Calculations with LAK in VASP are carried out on 15 films with (11-20) faces that contain phosphorus, one at a time, to find one with an ionisation energy of 2.906 eV, within 0.040 eV. The crystal structures used in these calculations had previously been relaxed with PBE. The following table gives the band gap of each candidate, taken from previous calculations.

| candidate | crystal structure | film | band gap (eV) |
|---|---|---|---|
| BP(11-20) | wurtzite | 11.2 Å | 1.2 |
| AlInAsP(11-20) | R3m | 8.2 Å | 1.8 |
| K4ZnP2(11-20) | R-3m | 14.1 Å | 0.7 |
| Al5B5As8P2(11-20) | – | 9 Å, P at the surface | 0.8 |
| AlGaInP3(11-20) | P3m1 | 8.0 Å | 2.0 |
| AlInP2(11-20) | R3m | 8.1 Å | 2.1 |
| Al4InAs2P3(11-20) | R3m | 6.0 Å | 0.9 |
| B2PN(11-20) | R3m | 5.8 Å | 1.6 |
| Al2AsP(11-20) | P3m1 | 7.9 Å | 2.4 |
| GaAlP2(11-20) | R3m | 7.8 Å | 2.0 |
| Al5SbAs3P(11-20) | R3m | 8.2 Å | 1.4 |
| In2PN(11-20) | P3m1 | 7.8 Å | 1.0 |
| Al2PN(11-20) | P3m1 | 8.7 Å | 1.8 |
| Al5AsP4(11-20) | R3m | 7.9 Å | 1.9 |
| Al2SbP(11-20) | R3m | 16.6 Å | 0.9 |

For films with (11-20) faces that contain phosphorus, previous results indicate that the ionisation energy is mostly higher where the band gap is larger. The next candidate is chosen on this basis.

The search begins with In2PN(11-20). Its ionisation energy is calculated to be 5.548 eV. This is too high, so a crystal with a smaller band gap is chosen next: K4ZnP2(11-20), with a band gap of 0.7 eV. It gives 2.894 eV. This crystal meets the criterion, and no further candidates need to be examined.